Selection of a crystal with a target formation energy from crystals that contain scandium

Among 9 crystals that contain scandium, a crystal is sought whose formation energy equals -1.26 eV/atom to within 0.03 eV/atom. Candidates are calculated one after the other with rVV10 in Quantum ESPRESSO 7.5.

For each candidate, the mean nearest-neighbour distance has been obtained in earlier calculations. These values are as follows.

```
candidate,mean nearest-neighbour distance (Å)
ScSn2SbTe5 (P3m1),3.051
ScInGe2S5 (P3m1),2.573
ScAgS2 (I-42d),2.487
Sc2Ge2SeS4 (P3m1),2.661
Sc3GeSbSe7 (P3m1),2.739
ScPbPI2 (P-6m2),2.977
Sc2GeSe4 (R3m),2.653
ScGe2SbSe5 (P3m1),2.774
ScGeSnSbTe5 (P3m1),3.009
```

The choice is guided by earlier results for crystals that contain scandium, in which those with a larger mean nearest-neighbour distance mostly also have a higher formation energy. The first crystal calculated is ScSn2SbTe5, with the result -0.48 eV/atom. As the value exceeds the target, the next candidate is chosen with a smaller mean nearest-neighbour distance. This is Sc2GeSe4 (2.653 Å), which yields -1.25 eV/atom. The search is complete, since this crystal meets the target, -1.26 eV/atom.